### Target minimum direct gap for W3Se2S4 (single layer): a search over biaxial strain in its plane

Using GPAW 26.7.0 with r2SCAN, the search determines the biaxial strain in its plane at which the minimum direct gap of W3Se2S4 (single layer) equals 1.916 eV, within a tolerance of 0.030 eV. Runs are possible only at the following settings: -1.2, 0, +1.2 and +2.4 %.

The search begins at -1.2 %, where the calculation gives 2.012 eV. With the starting setting at the edge of what is available and its result above the target, the search can only proceed in one direction. It moves to 0 %, where the calculation returns 1.841 eV. The settings -1.2 % and 0 % are neighbours among those available, and the target of 1.916 eV lies between their results, yet neither result falls within the tolerance. The closest is 0 %, with 1.841 eV. A straight line between the two results reaches the target at about -0.5 %.